**Formation energy screening of crystals that contain carbon against a target value**

The aim is to find which of 12 crystals that contain carbon has a formation energy of 0.478 eV/atom, to within 0.070 eV/atom. The formation energy is calculated for one candidate at a time with r2SCAN+rVV10 in the unnamed plane-wave code. The candidates and their volume per atom, as obtained in earlier calculations, are tabulated below.

```
candidate	structure	volume per atom (Å³)
SiGe2C3	P3m1	11.327
Si7Ge2C5	R3m	13.238
ScAl3C3	P6_3/mmc	11.537
Ta2CN	Cmc2_1	11.032
ScTl3C3	P6_3/mmc	16.793
CO2	R-3c	13.457
YC2	I4/mmm	13.804
Se2C	R-3c	28.817
Si3Ge2Sn3C4	P3m1	16.721
Te2C	R-3c	33.799
ScGa3C3	P6_3/mmc	11.989
CS2	R-3c	25.694
```

The choice is guided by earlier results for crystals that contain carbon, in which a larger volume per atom usually accompanies a higher formation energy.

The search starts with Si7Ge2C5, which gives 0.064 eV/atom. The result lies below the target. The next choice, Si3Ge2Sn3C4, has a larger volume per atom of 16.721 Å³ and gives 0.461 eV/atom. This is the crystal that was sought, and the search ends here.